**The transverse strain of Ga (Cmce) as a function of strain along [010] under uniaxial stress: locating a target value**

Aim of this experiment: find the strain along [010] under uniaxial stress that brings the transverse strain of Ga (Cmce) to -0.222 % (tolerance 0.050 %). Method: PBEsol, as implemented in GPAW 26.7.0. The runs can only be carried out at the following settings: -2, -1, +1 and +2 %.

We start at -2 % and obtain 0.631 %.

Known from physics: a crystal that is stretched in one direction usually shrinks across it. With the current value too high, the search moves to +1 % and obtains -0.226 %.

That is close enough to the target, and no further run is needed.

For reference, interpolation between the runs gives about +0.99 % for exactly -0.222 %.